Among 8 crystals that contain gallium, one with a longitudinal speed of sound of 4.0 km/s, within 0.1 km/s, is sought. Candidates are calculated one at a time with PBE+rVV10L in VASP. The mean atomic mass of each candidate is already known:

| candidate | structure | mean atomic mass (u) |
|---|---|---|
| GaAs | zinc blende | 72.32 |
| Ga2AsP | P-4m2 | 61.34 |
| Sc3GaSi | Pm-3m | 46.54 |
| GaSb | zinc blende | 95.74 |
| GaP | zinc blende | 50.35 |
| Sc3GaC | Pm-3m | 43.32 |
| Sc3GaGe | Pm-3m | 55.44 |
| GaN | zinc blende | 41.87 |

The choice is guided by earlier results for crystals that contain gallium: where the mean atomic mass is higher, the longitudinal speed of sound is mostly lower.

1. First candidate: GaN, giving 7.2 km/s.
2. This is too high, so a crystal with a higher mean atomic mass comes next: GaSb, with 95.74 u. It gives 4.0 km/s.

The value falls inside the tolerance, so the search stops with this crystal.